# Search over the share of Ge replaced by C for a desired entropy at 298 K of Ge (diamond)

For Ge (diamond), the aim is an entropy at 298 K of 32.4 J/(K·mol of atoms) within 2.0 J/(K·mol of atoms). The share of Ge replaced by C is varied, and each setting is calculated with PBEsol in VASP. We were able to run the calculations at 0, 37.5, 50, 87.5 and 100 %, and at no other settings.

A first calculation at 37.5 % gives a value of 19.6 J/(K·mol of atoms). This is too low, and a single run does not show which way to go. A second run at 50 % gives 14.4 J/(K·mol of atoms). A straight line through the last two runs reaches the target at about 7 %. The nearest available setting is 0 %, which gives 32.5 J/(K·mol of atoms). The result is close enough to the target of 32.4 J/(K·mol of atoms), and the search stops after three runs.